The aim is to find the share of Zr replaced by Ti at which the density of ZrN (rock salt) reaches 7.1 g/cm³, within 0.1 g/cm³. This is determined by calculations with PBE in VASP 6.6.1. Calculations can be carried out only at the following settings: 0, 33.3, 66.7 and 100 %.

A first calculation at 33.3 % gives a value of 6.6 g/cm³. The result falls short of the target, but one run does not indicate the direction of change. A second run at 0 % gives 7.2 g/cm³. As this is within the tolerance of the target value, no further runs were made. The search required two runs. Interpolation between the runs places exactly 7.1 g/cm³ at about 5.6 %.